Here we search among crystals. There are 10 crystals of space group I4/m to choose from. We want a density of 7.0 g/cm³ (within 0.3 g/cm³). Each calculation uses UPET with PET-OMat-S and covers one candidate. To guide the choice, we use the mean atomic mass. It is known for all candidates, as listed below.

```
candidate,mean atomic mass (u)
Sr2FeTeO6,45.47
Hf5CN4,96.05
Nb4C5,47.96
Fe4Ni,56.41
VAu4,167.76
Ti5CN4,30.74
ZrTi4N5,35.27
Zr5CN4,52.42
Sr2PtTeO6,59.39
Ca2VBiO6,43.61
```

Among crystals of space group I4/m, a higher mean atomic mass mostly goes with a higher density. This guides our choice. We start with VAu4. The result is 16.3 g/cm³. Too high, so the next pick has a lower mean atomic mass. That is Sr2PtTeO6, at 59.39 u, and it comes out at 7.1 g/cm³. This crystal meets the target, 7.0 g/cm³, and we stop after two runs.